For NbWTe4 (single layer), the biaxial strain in its plane is varied until the work function equals 5.000 eV within 0.005 eV. Each run uses r2SCAN in GPAW. For this search, runs are limited to -1, 0, +1 and +2 %.

The first run, at -1 %, gives 4.943 eV. The first run used the outermost setting and gave a value that is too low. Only settings on one side remain, so the next run uses +1 %. It gives 5.045 eV.

By a linear estimate through the last two points, the target lies at about +0.1 %. The next run uses 0 % and yields 5.003 eV. With this result inside the tolerance of the target, the search is complete.